Screening crystals that contain iron for a wanted mean nearest-neighbour distance

Which of these 11 crystals that contain iron has a mean nearest-neighbour distance of 2.5109 Å, give or take 0.0200 Å? We go through them one by one, computing the mean nearest-neighbour distance with PBEsol in the unnamed plane-wave code.

Each candidate's mean atomic mass is already available, as listed here:

| candidate | mean atomic mass (u) |
|---|---|
| La3Ti2FeO9 (P4/mmm) | 47.49 |
| Y2Fe3Ru3Si4 (P2/m) | 63.41 |
| FeCoNiPt (Pmmm) | 92.14 |
| Fe2Ni2Pt (R-3m) | 84.83 |
| FeCo5 (P-6m2) | 58.42 |
| FeAsS (P2_1/c) | 54.28 |
| FeSn (P6/mmm) | 87.28 |
| Fe3TeO6 (R3) | 39.11 |
| Fe2Co3Cu3 (P4mm) | 59.89 |
| NaFeBr4 (P4/mmm) | 66.41 |
| FeNi3Pd3Pt (P-4m2) | 93.28 |

Earlier results for crystals that contain iron show that a higher mean atomic mass mostly goes with a larger mean nearest-neighbour distance, and we use that to pick the next candidate. Beginning with NaFeBr4, we get a mean nearest-neighbour distance of 2.7051 Å. We're above the target, so we pick La3Ti2FeO9, whose mean atomic mass of 47.49 u is lower. That gives 2.0653 Å. Drawing a straight line through the last two points, the target should sit near a mean atomic mass of 60.67 u. The closest remaining candidate is Fe2Co3Cu3, at 59.89 u, which gives 2.4441 Å. Following a straight line through the last two results lands at a mean atomic mass near 62.08 u. Y2Fe3Ru3Si4, at 63.41 u, is the nearest remaining match, and it gives 2.4549 Å. So here is where the search ends up. Going by the results so far and the rule we used to steer it, the crystal we want should have its mean atomic mass somewhere between 63.41 u and 66.41 u, but none of the untried candidates falls in that window. After four runs, the closest we got was the value of Y2Fe3Ru3Si4, at 2.4549 Å.